We look among 11 crystals of space group R3m for one with a band gap of 4.1 eV, within 0.2 eV. The band gap is calculated with mBJ in VASP 6.6.1, one candidate after another. The geometries entering these calculations come from an earlier relaxation with r2SCAN. Before the search begins, the mean atomic mass is known for all candidates. The values are listed below.

| candidate | mean atomic mass (u) |
|---|---|
| MgScGaO4 | 29.00 |
| LaAlO3 | 42.78 |
| Al4As3P | 45.46 |
| MgZnO2 | 30.42 |
| CdHgS2 | 94.28 |
| Zn2HgS3 | 71.25 |
| NaGeI3 | 95.26 |
| InAlSb2 | 96.33 |
| Mg2Zn2CdO5 | 37.18 |
| MgCdSe2 | 73.66 |
| CdHgTeSe | 129.89 |

The search is guided by a trend seen in earlier results for crystals of space group R3m, namely that those with a higher mean atomic mass mostly have a smaller band gap.

We begin with Mg2Zn2CdO5, whose band gap comes out at 2.0 eV. Since the value is too low, we choose MgScGaO4, which has a lower mean atomic mass of 29.00 u. The calculation yields 5.3 eV. A linear estimate based on the last two points places the target at a mean atomic mass of roughly 31.97 u. We therefore calculate MgZnO2, whose mean atomic mass of 30.42 u is closest, and obtain 3.4 eV. Here the search stops with no hit. The rule behind the search, applied to the results gathered so far, calls for a mean atomic mass between 29.00 u and 30.42 u. No candidate left untried lies between these bounds. The best result obtained is still that of MgZnO2, which gave 3.4 eV.